For Sr2ZrSnO6 (P4/mmm), I determine with rigid-ion Morse calculations in LAMMPS the pressure at which the volume per atom comes to 13.093 Å³ within 0.040 Å³. Only the settings 0, 3, 6, 9 and 12 GPa could be computed, so the answer has to be chosen from among them.

I start at 6 GPa and obtain 13.479 Å³.

At this point my result was too high. It is known that pressure lowers the volume per atom, so the next setting I chose was 12 GPa, and it yielded 13.101 Å³.

This is close enough to 13.093 Å³ to meet the tolerance, and I stopped there.